Which of 8 crystals that contain tantalum has a density of 11.282 g/cm³, within 0.200 g/cm³? Candidates are calculated one at a time with PBEsol using Quantum ESPRESSO 7.5. The mean atomic masses of all candidates are known in advance. They are shown below.

| candidate | mean atomic mass (u) |
|---|---|
| TaVN2 (Imm2) | 65.0 |
| Ta2Ni (antifluorite) | 140.2 |
| Ta2VN3 (P-6m2) | 75.8 |
| K2NaLiTa4O12 (Amm2) | 51.2 |
| TaNbCr2O8 (Imm2) | 42.2 |
| HfTaVN3 (P3m1) | 75.4 |
| Ca2ScTaO6 (Fm-3m) | 40.2 |
| Ta2Mo2CN (P2/m) | 96.6 |

Candidates are chosen with one trend in mind. In earlier results for crystals that contain tantalum, those with a higher mean atomic mass mostly show a higher density. Candidate one is TaNbCr2O8. Its calculated density is 6.534 g/cm³. This lies below the target. Next is Ta2Mo2CN, whose mean atomic mass is higher, at 96.6 u. Its result is 12.595 g/cm³. From a straight line through the last two results, the mean atomic mass should be about 84.8 u. Ta2VN3, with 75.8 u, is the nearest one left. It gives 12.673 g/cm³. This goes against the rule of thumb. Ta2VN3 moved the result away from the target. Factors other than the mean atomic mass play a part. Since the value is too high, TaVN2 is tried next because of its lower mean atomic mass of 65.0 u. Its result is 11.266 g/cm³. TaVN2 gives 11.266 g/cm³, which meets the target.